Target: a density of states near the Fermi level of 1.4 states/eV per atom, within 0.1 states/eV per atom. The candidates are 10 films with (100) faces that contain lead. We run PBEsol calculations in VASP 6.6.1, one crystal after another.

The table below shows the mean nearest-neighbour distance for each candidate. These values come from earlier calculations.

```
candidate	crystal structure	film	mean nearest-neighbour distance (Å)
Tl2SnPbTe4(100)	–	7 Å, Tl at the surface	3.0480
SnPb(100)	Pmma	11.9 Å	2.8909
Rb2SnPbTe4(100)	–	7 Å, Rb at the surface	3.0980
Cs2SnPbTe4(100)	–	7 Å, Cs at the surface	3.1232
SrCuPbO3(100)	Imm2	7.0 Å	2.0600
RuPbO4(100)	P-42_1m	7.1 Å	1.9076
Y2Pd2Pb(100)	P4/mbm	11.6 Å	2.8292
RuPb2(100)	rutile	6.7 Å	2.6741
Sn3Pb2Sb5(100)	–	15 Å, Pb at the surface	3.0210
BaPb(100)	Cmcm	5.3 Å	3.2281
```

Earlier results for films with (100) faces that contain lead show a trend. Those with a larger mean nearest-neighbour distance mostly have a higher density of states near the Fermi level. We use this to guide the choice.

For RuPbO4(100), the first candidate, we get 0.4 states/eV per atom. Too low. We move to a larger mean nearest-neighbour distance and try BaPb(100) (3.2281 Å). The result is 1.4 states/eV per atom. This is the crystal the search was after. It took two runs to find it.